A search over thickness of a film with (100) faces for a target electron affinity in SiGeN2O (P2_1)

This protocol describes a search for the thickness of a film with (100) faces at which the electron affinity of SiGeN2O (P2_1) equals 4.32 eV within 0.02 eV. All runs use LDA in the unnamed plane-wave code. No settings other than 4.8, 9.5, 14.3 and 19.1 Å can be used for a run.

Run 1 is made at 9.5 Å. Result: 3.99 eV. That is too low. With one run we cannot tell which way to go, so a second run is made at 4.8 Å. It gives 4.31 eV. The result is within the tolerance, which completes the search. In total we made two runs.